This part of the work searches over biaxial strain in the (001) plane for HfGa6Fe6 (Immm) until its maximum atomic spin moment matches 2.595 μB to within 0.005 μB, using LAK calculations in VASP. Before these calculations, we relaxed all structures with LDA. Runs are only possible at -1.5, 0, +1.5 and +3 %.

The first run, at 0 %, gives 2.518 μB. Since the value is too low and one run can't show the direction, we checked -1.5 % as well, which gives 2.493 μB. Wrong direction. Switching to the other side, at +1.5 %, we get 2.561 μB. Drawing a straight line through the last two results puts the target near +3.0 %. We ran the closest available setting, +3 %, and got 2.594 μB. This is close enough to the target of 2.595 μB, and we stop after four runs.